The aim was to identify, among 10 crystals of space group R-3, a crystal whose minimum direct gap is 0.48 eV to within 0.06 eV, with each candidate calculated in turn by rev-vdW-DF2 in Quantum ESPRESSO. The volume per atom of each candidate is known from earlier calculations and is listed in the following table.

| candidate | volume per atom (Å³) |
|---|---|
| PbPTe3 | 32.88 |
| AgBiP2Se6 | 25.73 |
| CdPSe3 | 24.95 |
| GeSiO3 | 12.37 |
| CdSnP2S6 | 23.17 |
| S | 22.52 |
| Se | 26.43 |
| GeBiTe3 | 33.53 |
| InGeTe3 | 31.79 |
| SbI3 | 41.60 |

Among crystals of space group R-3, a larger volume per atom has mostly gone with a smaller minimum direct gap in earlier results, and the choice of candidates is guided by this.

1. We began with GeBiTe3, whose minimum direct gap comes out as 0.15 eV.
2. The value lies below the target, and the next candidate, InGeTe3, has a smaller volume per atom of 31.79 Å³. It yields 0.47 eV.

The search therefore ends with this crystal, which is the one that was sought.